It is to be determined at which biaxial strain in the (001) plane the Fermi velocity of Al3In (I4/mmm) reaches 14.44 ×10⁵ m/s, within 0.04 ×10⁵ m/s. This is answered by calculations with LDA in CP2K 2026.2. No setting other than -1, 0, +1 and +2 % can be used in a run.

The initial setting is +1 %, for which the calculation gives 13.80 ×10⁵ m/s. The value obtained so far lies below the target. To determine the direction in which to proceed, a run at −1 % is added, and 14.45 ×10⁵ m/s is obtained. This result is accepted as within the tolerance, and the search is concluded.